Looking through crystals of two elements for a given maximum atomic spin moment

We look for a maximum atomic spin moment of 3.56 μB, to within 0.09 μB, among 13 crystals of two elements, calculating the candidates one by one with PBEsol in VASP. We took the crystal structures as relaxed beforehand with PBE.

Before starting, we gather the densities of states near the Fermi level of the candidates from earlier calculations, as shown in the table below.

| candidate | structure | DOS within 0.2 eV of the Fermi level (states/eV per atom) |
|---|---|---|
| Co4N | Pm-3m | 1.37 |
| VPt3 | Cu3Au type | 1.13 |
| CoRh | R-3m | 1.51 |
| Fe3Pd | Cu3Au type | 1.16 |
| Fe3Co2 | R-3m | 0.80 |
| Ti3Ag | Cu3Au type | 1.80 |
| CoPd | P3m1 | 1.06 |
| MnFe2 | CdI2 type | 1.29 |
| Co3Cu5 | P-6m2 | 1.24 |
| TiCo | CsCl type | 0.99 |
| CrNi3 | R-3m | 1.55 |
| CrAu4 | I4/m | 0.50 |
| FeCo7 | P4/mmm | 1.10 |

Previous results for crystals of two elements point to a simple trend, in which those with a higher density of states near the Fermi level mostly have a smaller maximum atomic spin moment. The choice of candidates follows this trend.

For the first candidate, Co3Cu5, the calculation gives 1.66 μB. Since this falls short, the next candidate should have a lower density of states near the Fermi level. We take CrAu4, with 0.50 states/eV per atom, and get 3.61 μB. Its value matches the target of 3.56 μB within the tolerance, so this is the crystal the search was meant to find.